**Choosing a crystal with a set mean nearest-neighbour distance from a group of crystals of space group C2/m**

Among 9 crystals of space group C2/m, the aim was to find one with a mean nearest-neighbour distance of 1.9770 Å, within 0.0300 Å. Each candidate was calculated separately with AM05 in SIESTA 5.4.2.

The known mean atomic mass of the candidates is listed in the next table.

```
candidate  mean atomic mass (u)
Ta2Nb3N5                     71
Zn13Fe                       65
AgBiO2                       87
TiNbN2                       42
LaTaO4                       64
ScTaO4                       48
YTaO4                        56
Ba8Bi4NF                    141
Ge4Te2SeS                    82
```

Since earlier results for crystals of space group C2/m mostly paired a higher mean atomic mass with a larger mean nearest-neighbour distance, this was used to decide which candidate to try.

1. For the first candidate, Ta2Nb3N5, the mean nearest-neighbour distance was 2.1608 Å.
2. The value was too high. The next candidate therefore had a lower mean atomic mass: YTaO4, with 56 u, which gave 1.9683 Å.

This matched the target of 1.9770 Å, and the search was stopped.